Search of crystals that contain magnesium for a wanted formation energy

A crystal with a formation energy of -0.85 eV/atom, within 0.10 eV/atom, was sought among 12 crystals that contain magnesium. The formation energy was calculated for one candidate after another with LDA in SIESTA. Earlier calculations have already provided the mean nearest-neighbour distance of every candidate. These values are listed here:

| candidate | mean nearest-neighbour distance (Å) |
|---|---|
| MgAgF3 (cubic perovskite) | 2.077 |
| Mg3ZnO4 (C2/m) | 2.086 |
| Na2Mg5Sn3 (I4/mmm) | 2.959 |
| MgBe3O4 (Pm) | 1.657 |
| MgPbSeS (P3m1) | 2.570 |
| MgZnSe2 (P-6m2) | 2.514 |
| MgCd3Cu2O6 (P31m) | 1.990 |
| MgCdTe2 (I-42d) | 2.759 |
| MgZnAu6 (P4/mmm) | 2.820 |
| MgPbSe2 (P-6m2) | 2.645 |
| MgHg2AsP (P3m1) | 2.683 |
| Mg2GaAuS4 (I-42m) | 2.343 |

Among crystals that contain magnesium, earlier results indicate that the formation energy is mostly higher where the mean nearest-neighbour distance is larger. This served as a guide in the search.

The first calculation was done for MgPbSe2 and gave a formation energy of -0.62 eV/atom.

To bring the result down, MgPbSeS was taken next, as its mean nearest-neighbour distance of 2.570 Å is smaller. It gave -0.82 eV/atom.

This crystal is therefore the one that was looked for, and the search was ended there.